This workflow looks for the strain along [110] under uniaxial stress that brings the volume per atom of AlGaCo2 (P4/mmm) to 11.77 Å³, with a tolerance of 0.01 Å³. The calculations use PET-OMat-S in UPET. No run can be made at settings other than 0, +1, +2 and +3 %.

Starting at +3 %, the calculation returns 11.95 Å³.
The next setting follows from the fact that stretching a crystal usually gives it more volume. Since the value so far is too high, the run is made at +1 %, and the result is 11.83 Å³.
A linear estimate from the last two results places the target near 0.0 %. The next run is therefore at 0 %, the closest setting available, and it gives 11.77 Å³.
The search is complete after three runs, because this value is within the tolerance.